**Finding a given substitution energy among aluminium-doped crystals**

I looked for a crystal among 14 aluminium-doped crystals with a substitution energy of 1.742 eV within 0.100 eV, calculating one candidate at a time with PBE in the unnamed plane-wave code.

Earlier calculations already give the change in volume per atom of every candidate. They are listed below.

```
candidate    crystal structure                      defect  change in volume (%)
TiSiGe                    F222  Al-doped, cell of 36 atoms                   0.1
Mg2SiSnO6                   R3  Al-doped, cell of 40 atoms                   1.3
Cs2SnCl6                 Fm-3m  Al-doped, cell of 36 atoms                  -1.2
MgGeP2                  Pna2_1  Al-doped, cell of 32 atoms                   0.0
FeCu2GeS4                I-42m  Al-doped, cell of 32 atoms                  -0.2
MnZnS2                      Cm  Al-doped, cell of 32 atoms                  -0.6
SnS2                     Fd-3m  Al-doped, cell of 24 atoms                  -2.5
Ni3PtSi2Ge2               Amm2  Al-doped, cell of 32 atoms                   2.5
Si3Ge2C                     Cm  Al-doped, cell of 36 atoms                   0.1
CaZn2Sb2                 P-3m1  Al-doped, cell of 30 atoms                   0.4
KMn2As2                 I4/mmm  Al-doped, cell of 25 atoms                   2.1
Si3Ge5Sn2                  R3m  Al-doped, cell of 30 atoms                  -1.8
GaInAsN             I2_12_12_1  Al-doped, cell of 32 atoms                  -1.9
GeSn2C                      Cm  Al-doped, cell of 36 atoms                  -1.8
```

For aluminium-doped crystals, earlier results show a higher substitution energy mostly in those with a larger change in volume per atom. The search follows this.

First candidate: Al-doped MnZnS2, giving 0.234 eV. The result is below the target, so I took Al-doped KMn2As2, with a larger change in volume per atom of 2.1 %. It gives -0.387 eV. Contrary to expectation from change in volume per atom, the result for Al-doped KMn2As2 lies further from the target. The search continues with another candidate. Since the value is too low, the next choice is Al-doped Ni3PtSi2Ge2, whose change in volume per atom is larger at 2.5 %. The result is 1.710 eV. So this crystal is the one that was wanted, and no further candidates need to be checked.